# Searching crystals of two elements for a wanted density

The question is which of 11 crystals of two elements has a density of 3.1 g/cm³, within 0.3 g/cm³. The density is calculated for one candidate at a time with PBE in VASP.

For all candidates the mean atomic mass is known in advance:

```
candidate          mean atomic mass (u)
CsO7 (Fm-3m)                       30.6
Hf3H4 (Immm)                       77.1
MgRe (P6/mmm)                     105.3
ZrSi2 (P4/mmm)                     49.1
Sc2Br (I-4m2)                      56.6
Cd2S (Cmmm)                        85.6
ScC2 (P6_3/mmc)                    23.0
Y3V (Fm-3m)                        79.4
SiC3 (Cu3Au type)                  16.0
Sc5S (P-43m)                       42.8
FeIr2 (fluorite)                  146.8
```

For crystals of two elements, those whose mean atomic mass is higher have mostly had a density that is higher as well, according to earlier results. That guides which candidate comes next. The first candidate is ScC2, and its density comes out as 4.2 g/cm³. Since the value is too high, a lower mean atomic mass is needed. SiC3 has 16.0 u and gives 3.2 g/cm³. This is the crystal that was looked for, so the search ends here.